This search goes through 13 sheets that contain zirconium one at a time, calculating the ionisation energy with PBEsol in GPAW, until one reaches 5.675 eV within 0.060 eV. Relaxation of the structures had been done with PBE ahead of these runs. For each candidate, the band gap from earlier calculations is as follows:

| candidate | band gap (eV) |
|---|---|
| ZrHf3Te4Se4 | 0.000 |
| ZrHfSe2S2 | 0.680 |
| ZrHfTiS6 | 0.707 |
| ZrHfSiGeTe8 | 0.710 |
| ZrTiSnS6 | 0.468 |
| Zr2Se3S | 0.379 |
| Zr2TeSe3 | 0.258 |
| Zr2SeS3 | 0.666 |
| ZrTiPtS6 | 0.870 |
| Zr2Hf2Te3Se3S2 | 0.162 |
| ZrSe2 | 0.338 |
| ZrHf2SeS5 | 0.927 |
| ZrSeS | 0.407 |

Going by earlier results for sheets that contain zirconium, candidates with a larger band gap should mostly have a higher ionisation energy, so the choice is made on that basis.

The first candidate is ZrHf2SeS5, with an ionisation energy of 6.144 eV. The result is above the target, so we moved to ZrHfSe2S2, whose band gap is smaller at 0.680 eV. It gives 5.907 eV. A linear estimate from the last two points suggests a band gap near 0.438 eV. The closest remaining candidate is ZrTiSnS6, at 0.468 eV, giving 6.456 eV. The rule of thumb fails for ZrTiSnS6, whose result moved away from the target. Clearly the band gap is not the whole story, and the search continues. As the result was too high, ZrHf3Te4Se4 followed, with a smaller band gap of 0.000 eV. It gave 4.867 eV. The last two results, taken on a straight line, point to a band gap near 0.238 eV. Next is Zr2TeSe3, closest at 0.258 eV. It gives 5.716 eV. This crystal matches the target of 5.675 eV, and the search stops.